**Finding the shear strain between [110] and [001] that gives CsCaF3 (cubic perovskite) a target minimum optical phonon frequency**

For CsCaF3 (cubic perovskite), the shear strain between [110] and [001] is varied until the minimum optical phonon frequency reaches 80.09 cm⁻¹ within 0.40 cm⁻¹. Each run is a PBEsol calculation in VASP. At present, the runs are limited to 0, +1.12, +2.25 and +3.38 %.

At 0 %, the starting run gives 85.85 cm⁻¹. Starting from an end of the range produced a value that was too high, so all remaining candidates lie on one side. Next in line is +1.12 %, with a result of 83.08 cm⁻¹. The last two runs, joined by a straight line, point to about +2.3 %. The nearest setting available is +2.25 %, and it gives 80.26 cm⁻¹. Since this lies within the tolerance of the target, no further runs are needed.